The task is to find, among 12 crystals of space group Cmcm, a crystal whose volume per atom is 15.9 Å³ within 0.6 Å³. The calculations use PBEsol in GPAW. They are done one candidate at a time. The mean atomic mass is available for all candidates:

```json
[
  {"candidate": "SrLuCuS3", "mean atomic mass (u)": 70.39},
  {"candidate": "Li9Sb2As", "mean atomic mass (u)": 31.74},
  {"candidate": "AgAu2Sn", "mean atomic mass (u)": 155.13},
  {"candidate": "PbH4", "mean atomic mass (u)": 42.25},
  {"candidate": "SnH4", "mean atomic mass (u)": 24.55},
  {"candidate": "WMoO6", "mean atomic mass (u)": 46.97},
  {"candidate": "TiGe2", "mean atomic mass (u)": 64.38},
  {"candidate": "GeH4", "mean atomic mass (u)": 15.33},
  {"candidate": "MnGa6", "mean atomic mass (u)": 67.61},
  {"candidate": "NaBCl4", "mean atomic mass (u)": 29.27},
  {"candidate": "TiB", "mean atomic mass (u)": 29.34},
  {"candidate": "Na2Ge2Se5", "mean atomic mass (u)": 65.12}
]
```

Among crystals of space group Cmcm, a higher mean atomic mass mostly goes with a larger volume per atom. Earlier results show this. It guides which candidate to try next. The search begins with WMoO6, which gives 13.9 Å³. Below the target, so we move to a higher mean atomic mass. TiGe2 (64.38 u) yields 15.7 Å³. This is the crystal we wanted. No further candidates are needed.